This search goes through 11 crystals that contain chromium to find one with a volume per atom of 8.23 Å³, within 0.50 Å³. The volume per atom is calculated with PBEsol in VASP 6.6.1, one candidate at a time.

The mean atomic mass of each candidate is already known, as listed in the table below.

```json
[
  {"candidate": "TaCrRu2N4 (P3m1)", "mean atomic mass (u)": 61.4},
  {"candidate": "CrO2 (rutile)", "mean atomic mass (u)": 28.0},
  {"candidate": "TaCrSe4 (Cmmm)", "mean atomic mass (u)": 91.5},
  {"candidate": "ZrHfCr2C2N2 (P3m1)", "mean atomic mass (u)": 53.2},
  {"candidate": "CrGeTeSe (R3m)", "mean atomic mass (u)": 82.8},
  {"candidate": "TaCrN2 (Imm2)", "mean atomic mass (u)": 65.2},
  {"candidate": "Cr3PO7 (R3m)", "mean atomic mass (u)": 27.2},
  {"candidate": "CrIn6O12 (R-3)", "mean atomic mass (u)": 49.1},
  {"candidate": "CrC (rock salt)", "mean atomic mass (u)": 32.0},
  {"candidate": "Hf2CrN3 (C2/c)", "mean atomic mass (u)": 75.2},
  {"candidate": "CrSb (NiAs type)", "mean atomic mass (u)": 86.9}
]
```

Among crystals that contain chromium, those with a higher mean atomic mass have mostly shown a larger volume per atom in earlier results. That rule guides the choice here.

We begin with TaCrSe4. Its calculated volume per atom is 21.51 Å³. Because the result is too high, we choose CrC, whose mean atomic mass of 32.0 u is lower. Its result is 8.23 Å³. That value is close enough to the target of 8.23 Å³, and this crystal is the one the search was after. It took two runs.